AlGa4As5 (I-4): finding the biaxial strain in the (001) plane that gives a target band gap

The question addressed by these HSE06 calculations in VASP is at which biaxial strain in the (001) plane the band gap of AlGa4As5 (I-4) equals 1.63 eV, within a tolerance of 0.01 eV. The calculations start from structures that had previously been relaxed with PBEsol. Only the settings -2.4, -1.6, -0.8 and 0 % were available for the runs.

A first calculation at 0 % returns 1.59 eV. The opening run sat at one end of the available settings, and the value it produced was too low. The remaining candidates all lie on one side, so −1.6 % comes next. Its result is 1.67 eV.

According to a straight line through the previous two runs, the target lies at about −0.80 %. At −0.8 %, the setting closest to this, the calculation gives 1.63 eV. This is within the tolerance of the target, so the search ends here.